# Picking a crystal with a given band gap from crystals of space group P3m1 that contain selenium

Which of these 13 crystals of space group P3m1 that contain selenium reaches a band gap of 0.52 eV (within 0.07 eV)? We check one candidate after another with r2SCAN calculations in VASP. The crystal structures had been relaxed with PBE before these calculations. Here are the candidates with their known mean atomic mass:

```
candidate  mean atomic mass (u)
Cd2TeSe                     108
Cd2HgSeS2                    95
Hg2TeSe                     152
AgBiSe2                     119
MgCdSeS                      62
Mg6SeS5                      32
InAuSe2                     117
SnPb2Se2S                   121
ZnCdSe2                      84
ZnCd5SeS5                    72
ZrTaNbSe6                    93
Mn3CdSe4                     74
Zn2TeSe                      84
```

Among crystals of space group P3m1 that contain selenium, a higher mean atomic mass has mostly gone together with a smaller band gap in earlier results, which helps guide the choice here.

The first candidate is AgBiSe2, and its band gap comes out as 1.29 eV. To bring the value down, we choose a crystal with a higher mean atomic mass, namely Hg2TeSe (152 u). The result is 0.00 eV. To bring the value up, we choose a crystal with a lower mean atomic mass, namely SnPb2Se2S (121 u). The result is 0.38 eV. The search ends here. From the numbers so far and the rule guiding the search, the crystal we want needs a mean atomic mass somewhere between 119 u and 121 u. None of the candidates still untested falls in that range, so we are stopping. The best we saw was SnPb2Se2S, with 0.38 eV.